## Dependence of the band gap of GaAl3N4 (P3m1) on biaxial strain in the (0001) plane

Calculations with G0W0@PBE in VASP are used to find the biaxial strain in the (0001) plane that gives GaAl3N4 (P3m1) a band gap of 4.84 eV, with a tolerance of 0.02 eV. The calculations used crystal structures relaxed with PBEsol. Runs are available at -1.5, 0, +1.5 and +3 % and at no intermediate or further settings.

The first run, at +3 %, gives 4.40 eV. The first run used a setting at one end of the available range, and the result was too low. Only settings on one side are therefore left, and +1.5 % was run next. It gave 4.70 eV.

The change was in the right direction but too small. Going further, to -1.5 %, gives 4.89 eV. With the target between the results at -1.5 % and +1.5 %, a run at 0 % is made next and gives 4.83 eV. The result is within the tolerance, which ends the search. In total, four runs were needed.

The runs described above are listed in the following table in order of execution.

| strain (%) | band gap (eV) |
|---|---|
| 3 | 4.40 |
| 1.5 | 4.70 |
| -1.5 | 4.89 |
| 0 | 4.83 |